Tuning of the lattice parameter c of Nb2AlC (P6_3/mmc) by pressure

Sought is the pressure at which Nb2AlC (P6_3/mmc) has a lattice parameter c of 13.7520 Å, within 0.0070 Å. Calculations with PET-OMAD-S in UPET are used. Runs are restricted to 0, 2, 4 and 6 GPa, and no other settings can be used.

The calculation at 2 GPa yields 13.7944 Å. It is known that pressure usually shortens the lattice parameters. With the current value too high, 4 GPa was therefore chosen next, and 13.7499 Å was obtained.

This is within the tolerance, and the search ends. An exact 13.7520 Å would correspond to about 3.91 GPa, as interpolated between the runs.